We look for a mean nearest-neighbour distance of 2.065 Å, within 0.050 Å, among 10 crystals that contain bismuth. Each candidate is calculated in turn with LAK in VASP. Below, the candidates are listed with their known mean atomic masses.

```
candidate,structure,mean atomic mass (u)
TaRuBi,half-Heusler,164
AlBiO3,cubic perovskite,57
LiV4BiO12,P-1,34
KMgBi,P4/nmm,91
CsMnBi,P4/nmm,132
LaAl2BiO6,P4/mmm,50
Cs2AgBiCl6,Fm-3m,80
AgBiO2,R-3m,87
Zr5Bi3As,P6_3/mcm,129
LaTi2BiO6,P4/mmm,54
```

The choice is guided by a trend seen earlier for crystals that contain bismuth. Those with a higher mean atomic mass mostly show a larger mean nearest-neighbour distance. First calculated: LiV4BiO12, giving 1.794 Å. That is below the target, so the next candidate has a higher mean atomic mass: LaTi2BiO6, at 54 u. It gives 2.153 Å. A linear estimate through the last two points gives a mean atomic mass of about 49 u. The remaining crystal closest to that is LaAl2BiO6, at 50 u. It comes out at 2.052 Å. The result is within the tolerance. This is the crystal we were searching for.